# Finding the biaxial strain in the (0001) plane at which Al4SbAs3 (R3m) reaches a target mean nearest-neighbour distance

Here the task is to find which biaxial strain in the (0001) plane gives Al4SbAs3 (R3m) a mean nearest-neighbour distance of 2.499 Å, within 0.001 Å, and PBE calculations in VASP do the work. Keep in mind, though, that runs are possible at -2, -1, 0, +1 and +2 % and nowhere in between.

Beginning at 0 %, the result is 2.505 Å. What we have so far is too high. Physics helps here: stretching a crystal usually moves its atoms apart. Following that, the next setting is -1 %, and it gives 2.500 Å. This lands close enough to 2.499 Å, so we are done after two runs.